For W3SeS5 (Cm), we look for the biaxial strain in the (001) plane that brings the minimum direct gap to 1.352 eV, allowing a tolerance of 0.030 eV. Each run is a calculation with GFN1-xTB in tblite. The calculations are limited to a fixed set of settings, namely 0, +1, +2 and +3 %, and no values in between are available.

At +3 %, the starting point, the result is 1.154 eV. The first run used a setting at one end of the available range, and its value came out too low. Only settings on one side remain, so the next run uses +2 %. It gives 1.366 eV. With this the target of 1.352 eV is reached within the tolerance, and the search ends after two runs. Interpolated between the runs, the exact value of 1.352 eV would lie near +2.07 %.